## In search of the right strain along [100] under uniaxial stress: the uniaxial stress of Zn6TeS5 (Cm)

Using Stillinger-Weber in LAMMPS 22 Jul 2025, I looked for the strain along [100] under uniaxial stress at which the uniaxial stress of Zn6TeS5 (Cm) equals 1.699 GPa to within 0.200 GPa. I could only run the calculations at -2, -1, +1 and +2 %, so the answer has to come from those settings.

The first calculation, at −1 %, comes out at −0.882 GPa. So far the value was too low. It is well established that more stretching needs more tensile stress, so the next setting to try was +2 %, and it gave 1.629 GPa. That is close enough to the target of 1.699 GPa, so the search ends after two runs.